# Screening crystals that contain cadmium for a given band gap

This section asks which of 13 crystals that contain cadmium reaches a band gap of 6.347 eV, to within 0.200 eV. Candidates are calculated one by one with evGW0@r2SCAN in VASP. Structural relaxation preceded these calculations and was done with HSE06. Each candidate's mean atomic mass is already available. The values are given below.

| candidate | mean atomic mass (u) |
|---|---|
| Ga2CdSiAs4 (I-42m) | 72.5 |
| CdCu2SnSe2S2 (Amm2) | 72.5 |
| CdCu2SnSe2S2 (C2) | 72.5 |
| CdCu2SnSe2S2 (Fmm2) | 72.5 |
| NaCdF3 (cubic perovskite) | 38.5 |
| CsCdF3 (cubic perovskite) | 60.5 |
| In2CdSiAs4 (I-42m) | 83.7 |
| Be2Cd3Se4S (I-4m2) | 70.3 |
| CdAg2SnTe3S (Cc) | 107.7 |
| Mg2ZnCdTe4 (Cm) | 92.1 |
| Cd4SiGeO8 (P2/m) | 48.5 |
| CdCu2SiSe2S2 (Fmm2) | 61.2 |
| CdAg2SnTe3S (P1) | 107.7 |

For crystals that contain cadmium, earlier results link mean atomic mass and band gap. Those with a higher mean atomic mass mostly have a smaller band gap. This relation guides the choice.

The first calculation is for CdCu2SiSe2S2. It yields a band gap of 1.395 eV. A result that is too low calls for a lower mean atomic mass. The candidate Cd4SiGeO8 has 48.5 u. It yields 2.277 eV. Being below the target, this calls for a candidate with a lower mean atomic mass. NaCdF3, at 38.5 u, gives 6.283 eV. This crystal is therefore the one that was sought.